To find a crystal among 13 crystals that contain calcium whose formation energy is -2.430 eV/atom, within 0.090 eV/atom, we run r2SCAN calculations in VASP for one candidate at a time.

We begin from the mean nearest-neighbour distance of each candidate, known from earlier calculations and shown in the table below.

```
candidate	structure	mean nearest-neighbour distance (Å)
CaMgGe4O10	P1	1.83
CaIn3	Cu3Au type	3.32
CaMg3	Fm-3m	3.23
SrCaSn2Se6	Imm2	2.77
Ba2Ca2BiSbS	I4mm	3.03
CaW2O6	P-31m	2.02
CaWPb2O6	I4/m	2.10
SrCa2S3	P-3m1	2.89
CaIrO3	Cmcm	2.08
Ca2Ge	antifluorite	3.11
CaTa2Bi2O9	I4/mmm	2.10
Ca4Cl5F3	P-43m	2.71
Na2CaSiO4	I-42m	1.89
```

Earlier results for crystals that contain calcium show that those with a larger mean nearest-neighbour distance mostly have a higher formation energy. This guides the choice of the next candidate.

Starting with Ba2Ca2BiSbS, we obtain -1.592 eV/atom. The result is too high. Following the rule of thumb, we pick Ca4Cl5F3, which has a smaller mean nearest-neighbour distance of 2.71 Å, and obtain -3.081 eV/atom. Following a straight line through the previous two results leads to a mean nearest-neighbour distance of about 2.85 Å, so the next candidate is SrCa2S3, at 2.89 Å. It gives -2.451 eV/atom. This is the crystal that was sought, so the search ends here.